At which thickness of a film with (001) faces does the density of states near the Fermi level of Pt2Mo (Immm) come to 0.95 states/eV per atom, to within 0.02 states/eV per atom? Calculations with PBE in Quantum ESPRESSO 7.5 are used to find out. Calculations are available only at the following settings: 4.2, 8.4, 12.5 and 16.7 Å.

The search starts at 12.5 Å, with a result of 0.88 states/eV per atom. Too low. With a single point the direction is undetermined, so 16.7 Å is tried next and gives 0.82 states/eV per atom. The previous step led away from the target, so 8.4 Å, on the other side, is tried next. The result is 0.94 states/eV per atom. This meets the target of 0.95 states/eV per atom within the tolerance, and the search stops here.

A complete list of the runs, in order of execution, follows.

| thickness (Å) | DOS within 0.2 eV of the Fermi level (states/eV per atom) |
|---|---|
| 12.5 | 0.88 |
| 16.7 | 0.82 |
| 8.4 | 0.94 |